To find the biaxial strain in the (0001) plane that brings the band gap of ZrMnO3 (R3c) to 2.81 eV (within 0.01 eV), I ran a series of r2SCAN calculations in VASP. The crystal structures come from a prior PBE relaxation. Runs are only possible at -3, -2, -1 and 0 %, so I'll stick to those.

I started at 0 % and got 2.90 eV. With the first run placed at one end of the range of settings and its result too high, all remaining candidates lie on a single side. Among them, −2 % comes next, and it gives 2.71 eV. A straight line through the last two runs reaches the target at about −0.9 %. The nearest setting I can use is −1 %, which gives 2.81 eV. That is within the tolerance, so I stopped there.